Question for this entry: which of the 10 crystals that contain tantalum reaches a density of 9.0 g/cm³ (within 0.3 g/cm³)? Each candidate gets its own WC calculation in GPAW 26.7.0.

I list the known mean atomic mass of every candidate here:

```
candidate,mean atomic mass (u)
TaNbS8 (P422),53
TaCo (CsCl type),120
TiTaC2 (P4/mmm),63
LuTaO4 (Cmmm),70
BaTaO3 (cubic perovskite),73
NaTaO3 (R3c),50
TaWMo2P4 (P-6m2),85
TaMnN2 (P-6m2),66
TaN (WC type),97
TaNi2 (I4/mmm),99
```

For crystals that contain tantalum, earlier results suggest that when the mean atomic mass is higher, the density is mostly higher as well. That guides my next pick.

1. I started with TaNi2 and got 12.8 g/cm³.
2. The result is above the target, so I picked LuTaO4, with a lower mean atomic mass of 70 u. Result: 9.1 g/cm³.

Good enough: this crystal meets the target, and it took two runs.